### Looking through crystals that contain niobium for a target Young's modulus

Using SevenNet-0 in SevenNet, we search 11 crystals that contain niobium for one with a Young's modulus of 259 GPa, allowing a deviation of 7 GPa. Candidates are calculated one at a time. For each candidate we already have the volume per atom from previous calculations:

| candidate | structure | volume per atom (Å³) |
|---|---|---|
| NbCo4Mo | F-43m | 12.481 |
| Nb5VNi2 | P-4m2 | 15.978 |
| YScNb2O8 | P2 | 12.673 |
| TaNbC2 | P-6 | 12.251 |
| Hf3NbO8 | Cmmm | 10.864 |
| TiNbCo4 | Pmma | 12.547 |
| HfTiTaNbO8 | P-1 | 12.047 |
| HfNbCo2Si2 | Pmc2_1 | 13.978 |
| Ta2NbN3 | Amm2 | 11.007 |
| Nb2V2WMo | C2/m | 16.277 |
| TaNb4Ru5 | C2/m | 16.209 |

Earlier results for crystals that contain niobium show that those with a larger volume per atom mostly have a lower Young's modulus. We use this to guide the choice of the next candidate.

For YScNb2O8, the first candidate, the calculated Young's modulus is 109 GPa. Too low. The next choice is Hf3NbO8, with a smaller volume per atom of 10.864 Å³, and it yields 256 GPa. That is close enough to 259 GPa, and the search among the crystals is complete.